At which thickness of a film with (11-20) faces does Mg2Hg2SeS3 (R3m) have a minimum direct gap of 2.076 eV? A deviation of up to 0.030 eV is accepted. The search uses r2SCAN calculations run in the unnamed plane-wave code. Calculations can be performed at 4.2, 6.3, 8.4 and 10.5 Å and at no other setting.

Run 1: 4.2 Å. Result: 2.857 eV. Run 1 used the outermost setting. The value was above the target. Settings past this end do not exist. The search therefore continues inward with 8.4 Å. This run gives 2.004 eV.

The target is enclosed by the runs at 4.2 Å and 8.4 Å. The next run is placed at 6.3 Å. The result is 2.069 eV. The setting 6.3 Å gives 2.069 eV. The target is met after three runs.